The goal is a maximum gap near the Fermi level of 3.950 eV, within 0.100 eV. The candidates are 13 point defects in crystals that contain germanium. We compute them one by one using LDA in VASP 6.6.1.

We start from what earlier calculations give us. That is the distance to the site's neighbours of every candidate, listed below.

| candidate | crystal structure | defect | mean distance to neighbours (Å) |
|---|---|---|---|
| Si9Ge3N16 | P1 | C-doped, cell of 28 atoms | 1.820 |
| ZrGeO4 | I-4m2 | Sc-doped, cell of 30 atoms | 2.074 |
| LuScTiGeO6 | R3 | Zr-doped, cell of 40 atoms | 2.126 |
| SiGeO4 | P-42_1m | Al-doped, cell of 24 atoms | 1.869 |
| Si5GeN8 | Pm | O-doped, cell of 42 atoms | 1.793 |
| GeSb2Te3Se | – | 25% Sn, sheet | 3.046 |
| ZnGeP2 | I-42d | Al-doped, cell of 32 atoms | 2.337 |
| Si2Ge | P3m1 | As-doped, cell of 36 atoms | 2.436 |
| Zr2SiGeO8 | I-4 | V-doped, cell of 24 atoms | 2.089 |
| SrLi2GeS4 | I-42m | Bi-doped, +0.8% biaxial strain in the (001) plane, cell of 32 atoms | 2.531 |
| GeO2 | P4_2/mnm | Sn-doped, cell of 48 atoms | 2.014 |
| Si7Ge | R3m | Sb-doped, cell of 32 atoms | 2.547 |
| MgGeN2 | Pna2_1 | O-doped, cell of 32 atoms | 2.003 |

We can lean on earlier results for point defects in crystals that contain germanium. In those, the maximum gap near the Fermi level is mostly smaller where the distance to the site's neighbours is larger. So we pick candidates with that in mind. We start with As-doped Si2Ge. The result is 0.220 eV. The value is below the target. Next comes a crystal with a smaller distance to the site's neighbours: O-doped Si5GeN8, at 1.793 Å. Its result is 3.916 eV. That does it. O-doped Si5GeN8 gives 3.916 eV, which counts as 3.950 eV. We needed two runs.